In this exercise, the maximum zone-centre phonon frequency without LO shift of 16 crystals that contain nitrogen is calculated one candidate at a time, using PBE in CP2K 2026.2, until one comes within 20 cm⁻¹ of 519 cm⁻¹. For every candidate, the mean atomic mass is already known and is given in the following table.

```
candidate	structure	mean atomic mass (u)
InN	rock salt	64.4
TlSn3N	Pm-3m	114.9
MoN	wurtzite	55.0
Sc3InN	Pm-3m	52.7
ScAlGa2N4	P-42m	33.4
Sr6BiAsN2	Fm-3m	83.8
HfTiN2	P-6m2	63.6
ScBN2	P4/mmm	20.9
CdSnSbN	P3m1	91.7
HgGeAsN	P3m1	90.5
Sr2IN	R-3m	79.0
Ba3BiN	P6_3/mmc	127.0
ZrHfN2	P4/mmm	74.4
GaN	wurtzite	41.9
TaNb3N4	Pmm2	64.5
Ti2CdN2	P4mm	47.2
```

Previous work on crystals that contain nitrogen shows that a higher mean atomic mass mostly comes with a lower maximum zone-centre phonon frequency without LO shift, which gives us a sensible order in which to try the candidates.

For MoN, the first candidate, the calculated maximum zone-centre phonon frequency without LO shift is 707 cm⁻¹. This is too high, so the next candidate should have a higher mean atomic mass: HgGeAsN, with 90.5 u. It gives 607 cm⁻¹. From a straight line through the two most recent results, we need a mean atomic mass of about 121.7 u. Ba3BiN, with 127.0 u, is the closest of the remaining candidates and gives 429 cm⁻¹. The last two results, joined by a straight line, point to a mean atomic mass near 108.5 u. We therefore try TlSn3N (114.9 u), the nearest remaining candidate, and obtain 88 cm⁻¹. Contrary to the rule of thumb, TlSn3N takes us further from the target. Clearly the mean atomic mass does not decide everything, but we carry on. To bring the value up, we pick a crystal with a lower mean atomic mass: CdSnSbN, at 91.7 u. This gives 501 cm⁻¹. That is within the tolerance, so the search ends here after five runs.